**Finding the pressure that gives Co4Si3Ge (P2_1) the lattice parameter a we want**

We now use the unnamed code and PBE to find out at what pressure the lattice parameter a of Co4Si3Ge (P2_1) comes to 6.29 Å, allowing a tolerance of 0.01 Å. You cannot pick any setting you like, though. A run can be carried out at 0, 2.5, 5, 7.5 and 10 GPa only.

We begin at 0 GPa, which gives 6.32 Å. With the value currently too high, we can use the fact that pressure usually shortens the lattice parameters. This points us to 2.5 GPa, which gives 6.29 Å. The result is close enough to the target value of 6.29 Å, so no further runs are needed.